# Finding the biaxial strain in the (001) plane that gives Hg7Te5SeS (Cm) the wanted density

Using PET-OMAD-S in UPET 0.3.1, we search for the biaxial strain in the (001) plane that gives Hg7Te5SeS (Cm) a density of 7.890 g/cm³, within 0.010 g/cm³. The settings available for the runs were -0.75, 0, +0.75 and +1.5 %, and no others.

The search begins at −0.75 %, with a result of 7.982 g/cm³. The value so far is too high. Since stretching a crystal usually lowers its density, the next setting should lie on the side that corrects this, so we try 0 %, which gives 7.920 g/cm³. That moved in the right direction, though not far enough. The next run is further on, at +0.75 %, with 7.854 g/cm³. Between the neighbouring settings 0 % and +0.75 %, the result passes from one side of 7.890 g/cm³ to the other, yet neither value is within the tolerance. We therefore keep 0 %, which gives 7.920 g/cm³. A straight line through the two results suggests that the target would be met at about +0.34 %.

Below is the full list of runs from this part of the work, in chronological order.

```
strain (%),density (g/cm³)
-0.75,7.982
0,7.920
0.75,7.854
```